Tuning the uniaxial stress of HfN (NiAs type) by strain along [0001] under uniaxial stress

The target is a uniaxial stress of 9.223 GPa for HfN (NiAs type), to within 0.900 GPa. The setting varied is strain along [0001] under uniaxial stress, and each run uses r2SCAN in VASP 6.6.1. Calculations are available only at the following settings: -1.6, -0.8, +0.8 and +1.6 %.

A first calculation at -0.8 % returns -4.615 GPa.
At this point the value is too low. From physics, more stretching needs more tensile stress, so +0.8 % comes next, with a result of 4.314 GPa.
On a straight line through the previous two results the target falls at about +1.68 %. Running at +1.6 %, the nearest setting, gives 8.623 GPa.
With that, the result lies within the tolerance, and the search stops after three runs.